We search for the pressure that brings the elastic constant C12 of HfB2 (P6/mmm) to 88 GPa within 1 GPa, using PBEsol in Quantum ESPRESSO. The available runs cover 0, 2.5, 5 and 10 GPa and no settings in between.

The first run, at 5 GPa, gives 79 GPa. That is too low, and one run does not show which way to go, so the second run uses 0 GPa. It gives 70 GPa. The straight line through the two latest runs hits the target at about 10.0 GPa. We take 10 GPa, the nearest setting, and obtain 88 GPa. This lies within the tolerance around the target of 88 GPa, so the search stops after three runs.

The table below gives the full sequence of runs, in the order in which we made them.

| pressure (GPa) | C12 (GPa) |
|---|---|
| 5 | 79 |
| 0 | 70 |
| 10 | 88 |